The task is to find the biaxial strain in the (110) plane at which GaIn3Te4 (I422) has a minimum direct gap of 0.622 eV, within 0.020 eV. Calculations with HSEsol, run in VASP 6.6.1, provide the answer. The structures themselves come from an earlier relaxation with r2SCAN. The available runs cover -3, -1.5, 0, +1.5 and +3 % and nothing in between.

A first run at 0 % returns 0.516 eV. The value is below the target. One point gives no direction, so we try -1.5 % next and get 0.411 eV.

A linear estimate based on the last two runs lands at about +1.5 %, so the next run uses +1.5 %, the nearest available setting. It gives 0.619 eV. This result falls inside the tolerance, and the search stops here.